# Search over biaxial strain in the (100) plane for a chosen volume per atom of Ga5InSe4S2 (Cm)

I want the biaxial strain in the (100) plane that brings the volume per atom of Ga5InSe4S2 (Cm) to 24.930 Å³, within 0.030 Å³, and I find it through MACE-MPA-0+D3(BJ) calculations in MACE. The workflow only runs at a fixed set of settings, so I can choose among 0, +1.2, +2.4 and +3.6 % and no other values.

The run at 0 % comes first and gives 24.604 Å³.

So far the result has been too low. Stretching a crystal usually gives it more volume, which is why I chose +2.4 % for the next run. The result was 25.011 Å³.

Since the target falls between the values at 0 % and +2.4 %, I try +1.2 % next and get 24.866 Å³.

Neither +1.2 % nor +2.4 % is close enough, although the target of 24.930 Å³ lies between their results and no setting sits between them. The better of the two is +1.2 % at 24.866 Å³. Drawing a straight line between the two results, I estimate about +1.7 %.